**Crystals that contain cobalt screened by mean nearest-neighbour distance**

Question: which of the 14 crystals that contain cobalt has a mean nearest-neighbour distance of 2.444 Å, within 0.010 Å? The mean nearest-neighbour distance is calculated with PBEsol in VASP, one candidate at a time. Known in advance, the mean atomic mass of every candidate:

\begin{tabular}{lrr}
\hline
candidate & structure & mean atomic mass (u) \\
\hline
Co4BC & Fdd2 & 43.09 \\
Al2CoCu & P2\_1 & 44.11 \\
Al2Co5Cu & P3m1 & 51.52 \\
NbCoCuAg & Pmmm & 80.81 \\
CoNi2Si6 & I4/mmm & 38.31 \\
Co2Ni5 & Immm & 58.76 \\
Ta4CoRu & P4/mmm & 147.30 \\
Al6CoCu4Ru & P2/m & 48.01 \\
Fe2CoPt & P4/mmm & 91.43 \\
MnCoNiPd & Pmm2 & 69.75 \\
CoNi4Ru3 & P2/m & 74.61 \\
CoCu & Pmm2 & 61.24 \\
FeCoPt6 & I4/mmm & 160.66 \\
HfCo6SiGe5 & P6mm & 71.02 \\
\hline
\end{tabular}

Earlier results for crystals that contain cobalt show that those with a higher mean atomic mass mostly have a larger mean nearest-neighbour distance. This guides the choice among the candidates.

First, Co2Ni5. Result: 2.433 Å. Below the target, so the choice moves to a higher mean atomic mass. CoCu (61.24 u) gives 2.444 Å. The target is 2.444 Å, and this crystal meets it. Total: two runs.